Sought: the share of Sb replaced by As that brings the Young's modulus of AlGa2InSb4 (Cm) to 41.6 GPa, within 1.0 GPa. Each run uses SevenNet-l3i5 in SevenNet. The choice is limited to 0, 25, 50 and 75 %, since calculations are possible at these settings and at no others.

The first run, at 50 %, gives 55.7 GPa. Since the result is too high and a single run says nothing about direction, 25 % is tried next. The result is 47.4 GPa.

A straight line through the last two runs reaches the target at about 8 %. The nearest available setting, 0 %, gives 42.3 GPa. That result is within the tolerance, and the search stops after three runs.